Goal: among 14 films that contain oxygen, find one with an electron affinity of 4.7 eV, within 0.1 eV. Electron affinity is calculated one candidate at a time with PBEsol in Quantum ESPRESSO 7.5. Earlier calculations supply band gap for all candidates, listed below.

```
candidate        crystal structure                    film  band gap (eV)
NaNbO3(11-20)                  R3c                   8.2 Å           2.84
Al3Cu2AgO6(100)               C2/m                   6.5 Å           0.27
Ga2O3(0001)                   R-3c                   6.7 Å           3.14
Li2TiO3(010)                  Immm                   7.9 Å           3.16
Si2N2O(110)                 Cmc2_1                  14.1 Å           3.75
Ta2O5(010)                    Cmmm                   6.5 Å           1.92
MgSiO3(001)                   C2/m                  11.0 Å           2.73
ZrO2(001)                     Pnma                   6.5 Å           3.54
Ge3Se2O4(101)                    –  7 Å, Se at the surface           0.66
TaAlO4(100)                   C2/m                   5.8 Å           4.39
ZnBe3O4(110)                  Amm2                   6.4 Å           2.52
Mg3ZnO4(11-20)                R-3m                   4.5 Å           0.68
ZrTiO4(010)                   P2/c                   5.1 Å           3.74
CO2(100)                  P4_12_12                   4.0 Å           4.71
```

Earlier results on films that contain oxygen show a trend: where band gap is larger, electron affinity is mostly smaller. Candidates are chosen with this in mind.

Starting with Si2N2O(110), the electron affinity comes out as 3.0 eV.

Result too low. Next candidate Al3Cu2AgO6(100), band gap 0.27 eV, smaller than before. Result 5.3 eV.

Straight-line estimate for band gap: 1.18 eV. Of the remaining crystals, Mg3ZnO4(11-20) (0.68 eV) comes closest. Result 3.7 eV.

Linear estimate: band gap near 0.42 eV. Ge3Se2O4(101), at 0.66 eV, is nearest among those left and gives 4.6 eV.

Match found after four runs: this is the crystal that was sought.